### Adjusting the biaxial strain in the (0001) plane to set the density of states near the Fermi level of Ti2Ga (P6_3/mmc)

Calculations at the PBEsol level in VASP 6.6.1 were used to locate the biaxial strain in the (0001) plane at which Ti2Ga (P6_3/mmc) attains a density of states near the Fermi level of 0.92 states/eV per atom, to within 0.01 states/eV per atom. Runs can be carried out only at -4.5, -3, -1.5 and 0 %, with no intermediate settings.

At -3 %, the initial run returns 1.00 states/eV per atom.

This exceeds the target, so a second run at -4.5 % was needed to see which way to proceed, and it gives 0.92 states/eV per atom.

This agrees with the target of 0.92 states/eV per atom within the tolerance, and the search therefore ends here.